### The uniaxial strain along x at which CuScO2 (P6_3/mmc) reaches a given shortest interatomic distance

The target is a shortest interatomic distance of 1.811 Å for CuScO2 (P6_3/mmc), within 0.001 Å. The setting to vary is the uniaxial strain along x. Each run uses PBEsol in the unnamed code. The available settings are 0, +0.75, +1.5, +2.25 and +3 %, and no others.

First run: +2.25 %. Result: 1.818 Å. The value so far is too high. We know that stretching a crystal usually moves its atoms apart. So the next setting is +1.5 %. It gives 1.816 Å. From the last two runs, a straight line puts the target at about −0.38 %. The nearest setting is 0 %. There we get 1.811 Å. This is within the tolerance of the target value. We stop here after three runs.